The question here was which of the 9 crystals of space group P2_1/m reaches a volume per atom of 15.169 Å³ to within 0.200 Å³. I used PW91 in SIESTA and calculated the candidates one after the other. The table below lists the mean atomic mass of each candidate, which was already known.

```
candidate	mean atomic mass (u)
PtIrSi2	110.87
ZrHfCoP	89.91
Li4H3IO3	18.70
ZrHfPtP	123.94
ZrHfPdP	101.78
NbNi6Mo	67.63
ZrHfNiP	89.85
NiIrGe2	99.04
Li4H3BrO3	14.43
```

I chose the next candidate based on earlier results for crystals of space group P2_1/m, where a higher mean atomic mass usually comes with a larger volume per atom. The first candidate I calculated was NbNi6Mo, and its volume per atom came out as 12.120 Å³. This was too low, so I chose a crystal with a higher mean atomic mass next: PtIrSi2, whose mean atomic mass is 110.87 u. It gave 15.103 Å³. This crystal matches the target of 15.169 Å³ within the tolerance, which ended my search.